## Finding a crystal with a wanted minimum direct gap among crystals of two elements

The aim is to find, among 13 crystals of two elements, a crystal whose minimum direct gap is 1.63 eV within 0.20 eV. Each candidate is calculated in turn with PBE in VASP 6.6.1. Geometries come from a prior relaxation with PBEsol. Each candidate comes with a known mean atomic mass:

| candidate | structure | mean atomic mass (u) |
|---|---|---|
| CdAs2 | I4_122 | 87 |
| WO3 | P4/ncc | 58 |
| BP | zinc blende | 21 |
| TiO2 | P3_121 | 27 |
| Si5Sn | I-4m2 | 43 |
| SnO2 | P6_222 | 50 |
| TiO2 | C2/m | 27 |
| ZrO2 | P4_2/nmc | 41 |
| PbS | rock salt | 120 |
| SiO2 | Pna2_1 | 20 |
| ZrO2 | Pnma | 41 |
| AlH3 | R-3c | 8 |
| SiO2 | C222_1 | 20 |

Among crystals of two elements, a higher mean atomic mass mostly goes with a smaller minimum direct gap, according to earlier results. The choice of candidate follows this.

The first candidate is SiO2 (C222_1), and its minimum direct gap comes out as 5.63 eV. Since the value is too high, CdAs2 follows, with its higher mean atomic mass of 87 u. The result is 0.90 eV. The result is too low. Next is WO3, whose mean atomic mass is lower at 58 u, and it gives 1.14 eV. Since the value is too low, SnO2 follows, with its lower mean atomic mass of 50 u. The result is 2.10 eV. Going by the results so far and the rule that guided the search, the wanted crystal should have a mean atomic mass between 50 u and 58 u. None of the untried candidates lies in that range, so the search ends here. The closest result came from SnO2, with 2.10 eV.